Which of 13 crystals of three elements has a minimum direct gap of 2.4 eV, within 0.2 eV? The minimum direct gap is calculated for one candidate at a time with RPBE in GPAW 26.7.0. Before these calculations, the structures were relaxed with LDA.

Known values of mean atomic mass for the candidates are as follows.

```
candidate  structure  mean atomic mass (u)
Si2N2O        Cmc2_1                  20.0
AlGa3P4           Cm                  45.0
ScTaO4         P-4m2                  48.3
ScInN2          Pmmn                  46.9
CsTlF3         Fm-3m                  78.9
YTaO4          P-4m2                  55.6
MgZn2O3         Imm2                  33.8
SnSiO4            C2                  35.1
Ga3AlN4           Cm                  36.5
Pb2SeS          R-3m                 131.4
CeFe4P12        Im-3                  43.2
TaNbN2          Imm2                  75.5
Si2CO6            C2                  18.2
```

Candidates are selected according to a trend among crystals of three elements: earlier results show that a higher mean atomic mass mostly goes with a smaller minimum direct gap.

Si2CO6 is taken first and gives 6.9 eV. Too high, so the search turns to a higher mean atomic mass, choosing CsTlF3 (78.9 u), which gives 2.3 eV. This meets the target of 2.4 eV within the tolerance, so the crystal is the one looked for.